We search 17 films that contain phosphorus for one with an ionisation energy of 2.9 eV within 0.1 eV, calculating the ionisation energy with r2SCAN in VASP for one candidate at a time.

The following table gives the band gap of each candidate as obtained in earlier calculations.

| candidate | crystal structure | film | band gap (eV) |
|---|---|---|---|
| AlGaAsP(11-20) | P3m1 | 3.9 Å | 2.26 |
| Na3PN2O6(010) | Imm2 | 10.5 Å | 2.80 |
| Ba3P4(010) | Fdd2 | 18.3 Å | 0.62 |
| AlGa3PN3(010) | Cm | 5.0 Å | 1.70 |
| AlGa3As2P2(010) | Cm | 5.9 Å | 0.65 |
| Sr3P4(010) | Fdd2 | 4.3 Å | 1.62 |
| AlGa4P5(100) | Imm2 | 3.9 Å | 2.31 |
| MgGeP2(010) | Pna2_1 | 16.3 Å | 1.63 |
| Ga2In3As3P2(11-20) | R3m | 6.2 Å | 0.75 |
| CaZn2P2(10-11) | P-3m1 | 9.2 Å | 1.30 |
| Al2InP3(100) | Imm2 | 7.9 Å | 1.82 |
| Ga2In3P5(100) | I-4m2 | 6.0 Å | 0.67 |
| BaCd2P2(11-20) | P-3m1 | 8.9 Å | 1.11 |
| Al2PN(010) | Cm | 15.6 Å | 2.78 |
| In5Sb2P3(11-20) | R3m | 4.3 Å | 1.74 |
| Al2In3As3P2(11-20) | R3m | 8.3 Å | 1.63 |
| Ga2InP3(110) | Cmc2_1 | 7.7 Å | 2.09 |

Among films that contain phosphorus, a larger band gap mostly goes with a higher ionisation energy in earlier results. We use this trend to choose the next candidate. A first calculation for AlGaAsP(11-20) gives 5.9 eV. This is too high, so we turn to a crystal with a smaller band gap: Ba3P4(010), with 0.62 eV, gives 2.9 eV. With this result, the search finds the crystal that matches the target of 2.9 eV.